Among 9 crystals of space group P-4m2, we searched for one with a transverse speed of sound of 2.6 km/s to within 0.1 km/s. Each candidate was calculated in turn with Stillinger-Weber as implemented in LAMMPS 22 Jul 2025.

The candidates and their known mean atomic mass are listed below.

```
candidate   mean atomic mass (u)
Hg2TeS                    140.21
ZnHg3Te4                  147.19
Cd4Te3Se                  113.93
ZnCdTe2                   108.25
ZnCd2HgTe4                125.15
HgCdSe2                   117.74
Cd6SeS5                    76.14
HgZnTe2                   130.29
Cd2TeSe                   107.85
```

The search is guided by a trend seen in earlier results for crystals of space group P-4m2. In these, a higher mean atomic mass is mostly accompanied by a lower transverse speed of sound.

1. The first candidate was HgCdSe2, with a transverse speed of sound of 1.9 km/s.
2. With the result below the target, we turned to Cd6SeS5, whose mean atomic mass of 76.14 u is lower. It yielded 2.8 km/s.
3. Since the value was above the target, we chose a crystal with a higher mean atomic mass. The choice was Cd2TeSe, at 107.85 u, which gave 2.0 km/s.

The search ended without a match. Given the results so far and the rule that guided the search, the wanted crystal should have a mean atomic mass between 76.14 u and 107.85 u. None of the untried candidates falls within this interval. The closest result was that of Cd6SeS5, at 2.8 km/s.